This search looks for the pressure that gives CaS (rock salt) a volume per atom of 22.515 Å³, with a tolerance of 0.030 Å³. All runs use r2SCAN in VASP. The available settings are limited to 0, 0.5, 1, 1.5 and 2 GPa.

Starting at 0 GPa gives a value of 23.199 Å³. It is known that pressure lowers the volume per atom. The value so far being too high, 0.5 GPa was chosen next and gave 23.015 Å³. A straight line through the last two runs reaches the target at about 1.86 GPa. The nearest available setting, 2 GPa, gives 22.501 Å³. The target of 22.515 Å³ is met within the tolerance, and the search is complete.